The aim is to find the pressure at which the mean nearest-neighbour distance of Mg2SiO4 (Pnma) equals 1.752 Å, within a tolerance of 0.001 Å. The calculations use PET-OMat-S+D3(BJ) in UPET 0.3.1. The set of settings at which calculations were possible is limited to 0, 2.5, 5 and 7.5 GPa.

Calculated at 0 GPa, the value is 1.764 Å. The search has so far produced a value that is too high. As pressure usually brings the atoms closer together, the next run is made at 2.5 GPa, which returns 1.757 Å. A straight line through the last two results reaches the target at about 4.3 GPa. The nearest available setting is 5 GPa, which gives 1.752 Å. The target is thus reached within the tolerance, and the search ends here.